### How the biaxial strain in the (10-10) plane changes the strain normal to the plane of SrAuBi (P6_3/mmc)

The target is a strain normal to the plane of -0.35 % for SrAuBi (P6_3/mmc). A deviation of up to 0.07 % is acceptable. We change the biaxial strain in the (10-10) plane and calculate with PBE in VASP. Keep in mind that only a few settings are available. They are -1, -0.5, +0.5 and +1 %.

Our starting point is -1 %. There the calculation gives 0.69 %.
The current value is too high. Here the physics helps, since a crystal that is stretched in a plane usually gets thinner across it. The next setting is therefore +0.5 %. It gives -0.34 %.
The result is close enough to the target of -0.35 %. We can stop the search now.